## Locating a target minimum direct gap for NaLi3H8N4 (C2) by scanning the pressure

At which pressure does NaLi3H8N4 (C2) attain a minimum direct gap of 4.93 eV, within 0.03 eV? HSE06 calculations in VASP 6.6.1 address this. Geometry relaxation had been carried out with PBEsol before these calculations. The accessible settings are limited to 0, 1.5, 3 and 4.5 GPa.

We start at 0 GPa and obtain 4.28 eV. An initial calculation at the limit of the range gave a value below the target. Only settings in one direction are therefore left, and 1.5 GPa follows with 4.59 eV.

From a straight line through the two latest results, the target lies near 3.1 GPa. We use 3 GPa, the closest setting, and obtain 4.78 eV. Next comes 4.5 GPa, the setting closest to the linear estimate of about 4.2 GPa. It gives 4.93 eV. This value is within the tolerance, and the search stops here after four runs.